At which biaxial strain in the (001) plane does the density of PbSe (rock salt) reach 7.823 g/cm³, within 0.020 g/cm³? Answered by r2SCAN calculations in VASP 6.6.1. Only -1.6, -0.8, 0, +0.8 and +1.6 % are available as settings.

The first setting, 0 %, gives 8.059 g/cm³. Stretching a crystal usually lowers its density. With the value too high, this points to +1.6 %, which gives 7.832 g/cm³. This is within tolerance, and the search ends after two runs.